## Finding the biaxial strain in the (0001) plane for a target density in Al2SbP (R3m)

We look for the biaxial strain in the (0001) plane that brings the density of Al2SbP (R3m) to 3.35 g/cm³ (tolerance 0.01 g/cm³), calculating with PBE in GPAW. Runs are restricted to -2, -1, 0, +1 and +2 %, and no other settings can be requested.

The first run, at -2 %, gives 3.51 g/cm³.

The value so far is too high. Since stretching a crystal usually lowers its density, the next setting is -1 %, which gives 3.45 g/cm³.

From a linear estimate the target lies at about +0.7 %. Running at the nearest setting, +1 %, yields 3.35 g/cm³.

This is within the tolerance, so the search ends.

For reference, the runs described above are listed here in order of execution.

| strain (%) | density (g/cm³) |
|---|---|
| -2 | 3.51 |
| -1 | 3.45 |
| 1 | 3.35 |